Among 9 crystals that contain ruthenium, we look for one with a Fermi velocity of 4.0 ×10⁵ m/s ± 0.1 ×10⁵ m/s. Candidates are calculated one by one with PBE in Quantum ESPRESSO.

The mean nearest-neighbour distance of each candidate is known from earlier calculations and listed below.

| candidate | mean nearest-neighbour distance (Å) |
|---|---|
| CuRu3 (P-6m2) | 2.6298 |
| Ru3Mo (Cu3Au type) | 2.7209 |
| TiAgRuW (P4mm) | 2.6907 |
| AlNiAgRu (F-43m) | 2.6389 |
| CoRu (Cmmm) | 2.5462 |
| AgRhRu2 (P3m1) | 2.6574 |
| Ru3Si (Fm-3m) | 2.6075 |
| NbRu2Mo (P4mm) | 2.5961 |
| RuW3 (P2/m) | 2.7035 |

The choice uses a trend from earlier results for crystals that contain ruthenium: where the mean nearest-neighbour distance is larger, the Fermi velocity is mostly higher. First candidate: CoRu, with 3.4 ×10⁵ m/s. Too low, so next a crystal with a larger mean nearest-neighbour distance: NbRu2Mo, at 2.5961 Å. It gives 2.8 ×10⁵ m/s. Against the rule of thumb, the result for NbRu2Mo lies further from the target. Mean nearest-neighbour distance alone does not decide the outcome, and the search goes on. Since the value is too low, the next candidate has a larger mean nearest-neighbour distance: AgRhRu2, with 2.6574 Å. Result: 4.0 ×10⁵ m/s. This matches the target of 4.0 ×10⁵ m/s, so this crystal is the one sought. The search ends after three runs.